The aim of this search is to find the strain along [001] under uniaxial stress at which the density of ZrTiN2 (C2/m) reaches 6.48 g/cm³, within 0.01 g/cm³. The question is answered with r2SCAN calculations in VASP. The calculations are possible at the settings -4.5, -3, -1.5 and 0 % and at no others.

Starting at 0 %, the calculation returns 6.39 g/cm³. So far the value is too low. Since stretching a crystal usually lowers its density, the next setting should lie on the side that corrects this, and -1.5 % was chosen. It gave 6.44 g/cm³. A straight line through the last two results reaches the target at about -2.7 %. The nearest available setting is -3 %, which gives 6.48 g/cm³. The value now agrees with the target of 6.48 g/cm³ within the tolerance, and the search is complete after three runs.